## Pressure as a handle on the minimum direct gap of LiMgAs (half-Heusler)

Task: find the pressure at which the minimum direct gap of LiMgAs (half-Heusler) reaches 3.2 eV, within 0.1 eV. Each trial is an HSE03 calculation in VASP. The crystal structures were relaxed beforehand with PBEsol, a different method from the one used for these values. The settings that can be run are 0, 5, 10 and 20 GPa, and nothing in between.

We start at 0 GPa and obtain 2.3 eV. Since the starting setting was an extreme one and its result came out too low, the search can only move in one direction. Trying 5 GPa gives 2.8 eV. Next, a linear estimate from the last two runs gives about 9.0 GPa, so the run is made at 10 GPa. It gives 3.2 eV. Since this is within the tolerance, no further runs are needed. In total the search took three runs.